### Screening of films that contain magnesium for a target surface energy

A surface energy of 1.1 J/m², within 0.1 J/m², is the target for a search among 12 films that contain magnesium. The calculations use MACE-MPA-0+D3(BJ) in MACE, one candidate after another. The following table lists the mean nearest-neighbour distance for every candidate, taken from earlier calculations.

| candidate | crystal structure | film | mean nearest-neighbour distance (Å) |
|---|---|---|---|
| MgTe(11-20) | wurtzite | 6.8 Å | 2.74 |
| MgTiN2(001) | Pnma | 3.6 Å | 1.91 |
| MgHgO2(11-20) | P3m1 | 6.7 Å | 2.01 |
| Mg5CdO6(100) | C2/m | 13.9 Å | 2.08 |
| MgZnO2(110) | P4/mmm | 6.4 Å | 2.12 |
| Mg2ZnCdO4(11-20) | P3m1 | 8.4 Å | 1.97 |
| Mg3Se2S(11-20) | P3m1 | 8.3 Å | 2.46 |
| Mg3ZnO4(11-20) | R-3m | 4.5 Å | 2.06 |
| Mg3Zn2O5(110) | I4/mmm | 8.5 Å | 2.11 |
| Mg4Te3Se(11-20) | P3m1 | 9.0 Å | 2.66 |
| YbMg2Sb2(0001) | P-3m1 | 14.8 Å | 2.86 |
| Sr2MgB2O6(100) | C2/m | 12.0 Å | 1.67 |

The search is guided by a trend seen in earlier results for films that contain magnesium: where the mean nearest-neighbour distance is larger, the surface energy is mostly lower.

1. First comes Mg5CdO6(100). Its surface energy is 2.6 J/m².
2. The result is too high. A crystal with a larger mean nearest-neighbour distance follows, YbMg2Sb2(0001) at 2.86 Å, and gives 0.8 J/m².
3. The last two results, joined by a straight line, call for a mean nearest-neighbour distance near 2.73 Å. Among those left, MgTe(11-20) (2.74 Å) is closest. It gives 0.5 J/m².
4. The rule of thumb fails for MgTe(11-20), whose result moved away from the target. The mean nearest-neighbour distance does not settle the matter alone. Since the value lies below the target, Mg3Se2S(11-20) is chosen next for its smaller mean nearest-neighbour distance of 2.46 Å. It yields 0.7 J/m².
5. The value is too low. With a smaller mean nearest-neighbour distance of 2.12 Å, MgZnO2(110) is next and gives 1.1 J/m².

This crystal meets the target of 1.1 J/m² within the tolerance and is the one that was looked for.